## Search for a given formation energy in crystals that contain zinc

Question: which of 10 crystals that contain zinc has a formation energy of −0.359 eV/atom, within 0.080 eV/atom? The formation energy is calculated with PBEsol in VASP 6.6.1, one candidate at a time.

Already known for all candidates is the mean atomic mass:

| candidate | mean atomic mass (u) |
|---|---|
| ZnGa2SnO6 (P-6m2) | 41.95 |
| ZnPd5Se (P4/mmm) | 96.64 |
| MgZnSiGeO6 (R3) | 28.64 |
| MnZnSe2 (P-3m1) | 69.56 |
| Mg3ZnCd2Se3S3 (P31m) | 58.02 |
| Ba2Ca2Zn3HgO8 (P4/mmm) | 54.97 |
| MgZn2CdSeS3 (Cm) | 55.33 |
| La2TiZnO6 (Fm-3m) | 48.71 |
| Zn4TeSeS2 (P-42m) | 66.53 |
| Mg2Zn4GaIn3O12 (Pm) | 41.65 |

Among crystals that contain zinc, those whose mean atomic mass is higher have mostly shown a higher formation energy in earlier results. The search uses this as a guide. First up is Ba2Ca2Zn3HgO8, at −1.964 eV/atom. The result is too low. Next comes ZnPd5Se, whose mean atomic mass is higher (96.64 u). It gives −0.327 eV/atom. That matches the target of −0.359 eV/atom, so this is the crystal sought, found after two runs.